Dependence of the density of Lu (hcp) on the biaxial strain in the (0001) plane and choice of a working point

We look for the biaxial strain in the (0001) plane that brings the density of Lu (hcp) to 9.87 g/cm³ within 0.02 g/cm³, calculating with MACE-MPA-0 in MACE. Within this protocol, a run can be made at each of 0, +1, +2 and +3 %, and at no setting outside this list.

At +3 %, the starting point, the calculation gives 9.67 g/cm³. So far the result is too low. It is known that stretching a crystal usually lowers its density. The search therefore continues with +1 %, and the calculation returns 9.88 g/cm³. With this the target of 9.87 g/cm³ is met within the tolerance, and the search is complete. If the runs are interpolated, the setting for exactly 9.87 g/cm³ comes out at roughly +1.10 %.